Searching crystals of space group P-42m that contain oxygen for a chosen volume per atom

Which of 11 crystals of space group P-42m that contain oxygen had a volume per atom of 10.44 Å³, within 0.05 Å³? The volume per atom was calculated for one candidate at a time with SevenNet-l3i5 in SevenNet.

The known mean atomic mass of the candidates is shown in the following table.

```
candidate  mean atomic mass (u)
ZrTi3O8                      30
HfGe3O8                      44
HfSn3O8                      55
Zr3HfO8                      48
ZrHf2TiO8                    52
HfNb3O8                      49
Zr2HfTiO8                    45
InAuO                       109
ZrHf3O8                      63
Zr2HfGeO8                    47
HfTi3O8                      38
```

Earlier results for crystals of space group P-42m that contain oxygen showed that those with a higher mean atomic mass mostly had a larger volume per atom, and this guided the choice.

1. The search began with InAuO, which gave 19.69 Å³.
2. The value was too high, pointing to a lower mean atomic mass. The next candidate, HfTi3O8 with 38 u, gave 10.32 Å³.
3. A linear estimate from the last two results pointed to a mean atomic mass of roughly 39 u. The closest candidate left was HfGe3O8 (44 u), which gave 10.40 Å³.

This crystal met the target, and the search ended there.